# The pressure required for a set band gap in Si4SnC5 (P3m1)

Exercise: at which pressure does the band gap of Si4SnC5 (P3m1) reach 0.42 eV, within 0.01 eV? We answer this with PBEsol+D3 calculations in GPAW 26.7.0. The crystal structures were relaxed beforehand with PBE. Consider only 0, 1.5, 3 and 6 GPa, since runs at any other setting are not possible here.

We begin at 0 GPa and obtain 0.52 eV. At the outermost setting the value is too high. The remaining candidates all lie on one side, and the next is 1.5 GPa. This run gives 0.49 eV.

From the last two runs, a linear estimate gives 5.0 GPa. The run at the nearest setting, 6 GPa, yields 0.42 eV. Since this agrees with the target 0.42 eV within the tolerance, the search stops here.